## A crystal with a target maximum zone-centre phonon frequency without LO shift among crystals that contain tellurium

Among 15 crystals that contain tellurium, a crystal with a maximum zone-centre phonon frequency without LO shift of 848 cm⁻¹ is sought, with a tolerance of 30 cm⁻¹. Each candidate is calculated in turn, using PET-OMat-S in UPET. Earlier calculations provide the mean nearest-neighbour distance of the candidates. The following table summarises them.

```
candidate	mean nearest-neighbour distance (Å)
Mg3Te2Se (P-3m1)	2.8940
MgCd3Te2Se2 (P3m1)	2.7379
Te2SeO9 (P-3m1)	1.8600
WTeO6 (P2_1)	1.9208
Sr2MnTeO6 (I4/m)	2.1112
LiScTeS (Pmm2)	2.5164
NiSbTe4 (P2/m)	2.7311
ZnPbTe2 (P3m1)	2.8248
Mg2TeS (P-4m2)	2.5816
HgZnTe2 (P-4m2)	2.7416
HgPb5TeSe5 (P3m1)	2.9986
Ti2SiTe6 (C2/m)	2.7538
Cd3PbTe2Se2 (R3m)	2.9701
HgPb4Te4Se (R3m)	3.1103
Al4TeSeS2 (Pm)	2.3859
```

For crystals that contain tellurium, earlier results link mean nearest-neighbour distance and maximum zone-centre phonon frequency without LO shift. Those with a larger mean nearest-neighbour distance mostly have a lower maximum zone-centre phonon frequency without LO shift. This relation guides the choice.

The search starts with LiScTeS, which gives 390 cm⁻¹. A result that is too low calls for a smaller mean nearest-neighbour distance. The candidate Te2SeO9 has 1.8600 Å. It yields 865 cm⁻¹. The result meets the target of 848 cm⁻¹ within the tolerance. This crystal is the one sought, and the search ends after two runs.